Target: a Debye temperature of 275.33 K, within 10.00 K, among 15 crystals that contain arsenic. Each candidate is calculated separately with MACE-MPA-0 in MACE.

Table: mean nearest-neighbour distance of the candidates, from earlier calculations.

```
candidate,structure,mean nearest-neighbour distance (Å)
Al2In2SbAs2P,Pmm2,2.5186
GaB2As2P,P3m1,2.0741
WMoSbAsP2,Cm,2.4579
In2BAsP2,Imm2,2.2169
Mo6SiAs,Pm-3,2.5319
BeCdPb2As4,I-42m,2.4446
PtGeAs,half-Heusler,2.6460
MgCdSi2As2P2,C2,2.3795
MgCdSi2As2P2,P-4,2.3902
Al3SbAs2,P3m1,2.5021
InB2As2P,P3m1,2.1090
Al3AsN2,Cmc2_1,2.0135
K5Sr2As3,I4/mmm,3.3642
Cd6Sb3As,R-3m,2.8366
Al4InSbAs4,Imm2,2.5243
```

In earlier results for crystals that contain arsenic, mean nearest-neighbour distance and Debye temperature mostly move in opposite directions, with a larger mean nearest-neighbour distance corresponding to a lower Debye temperature. Candidates are chosen accordingly.

The search begins with Al3AsN2, for which the calculated Debye temperature is 550.20 K. Above target, so the next choice is Cd6Sb3As, with a larger mean nearest-neighbour distance of 2.8366 Å. It yields 101.58 K. The straight line through the two latest results reaches the target near a mean nearest-neighbour distance of 2.5178 Å. The nearest candidate left is Al2In2SbAs2P, at 2.5186 Å, which gives 273.62 K. This crystal satisfies the tolerance for the target value 275.33 K, which ends the search after three runs.